**Finding the biaxial strain in the (10-10) plane that gives AlAs (wurtzite) a set mean nearest-neighbour distance**

At which biaxial strain in the (10-10) plane does AlAs (wurtzite) reach a mean nearest-neighbour distance of 2.4558 Å, within 0.0020 Å? PBE calculations in Quantum ESPRESSO answer this. Only the settings -3, -2, -1 and 0 % are available for runs.

The run at 0 % comes out at 2.4802 Å.

The value is too high. Since stretching a crystal usually moves its atoms apart, the next setting is -2 %, which gives 2.4563 Å.

The target of 2.4558 Å is met within the tolerance, and the search stops here.